The question was which of 12 crystals that contain tungsten has a c-axis product of resistivity and mean free path of 16.93 ×10⁻¹⁶ Ω m², to within 0.60 ×10⁻¹⁶ Ω m². I calculated the c-axis product of resistivity and mean free path for one candidate at a time with r2SCAN in the unnamed code. Here are the Fermi velocities of the candidates, as known from previous calculations:

\begin{tabular}{lr}
\hline
candidate & mean Fermi velocity (×10⁵ m/s) \\
\hline
WSiC2 (P-4m2) & 4.06 \\
AlWCN (P3m1) & 4.11 \\
Nb3W (P4/mmm) & 5.64 \\
TaWMo (I4mm) & 8.24 \\
WMoGe (R3m) & 3.76 \\
ZrWC2 (P-6m2) & 3.06 \\
Ru2WMo (P4/mmm) & 5.39 \\
PtWMo2 (P4/mmm) & 6.26 \\
TiCuRhW (P4mm) & 2.84 \\
TiTaW2 (P4/mmm) & 4.92 \\
VWC2 (P-4m2) & 3.82 \\
W2SiB (P-6m2) & 3.90 \\
\hline
\end{tabular}

Within crystals that contain tungsten, earlier results point to a smaller c-axis product of resistivity and mean free path for those with a higher Fermi velocity in most cases, so I used that as a guide.

The first candidate was PtWMo2, with a c-axis product of resistivity and mean free path of 5.46 ×10⁻¹⁶ Ω m².

The value falls short, which calls for a lower Fermi velocity. W2SiB, with 3.90 ×10⁵ m/s, gave 8.38 ×10⁻¹⁶ Ω m².

That is too low, so the next candidate had a lower Fermi velocity: TiCuRhW, at 2.84 ×10⁵ m/s. It gave 20.91 ×10⁻¹⁶ Ω m².

A linear estimate based on the last two runs points to a Fermi velocity of about 3.18 ×10⁵ m/s, so I took ZrWC2, whose Fermi velocity of 3.06 ×10⁵ m/s is the nearest remaining. It gave 16.74 ×10⁻¹⁶ Ω m².

So this is the crystal in question, and the search ended after four runs.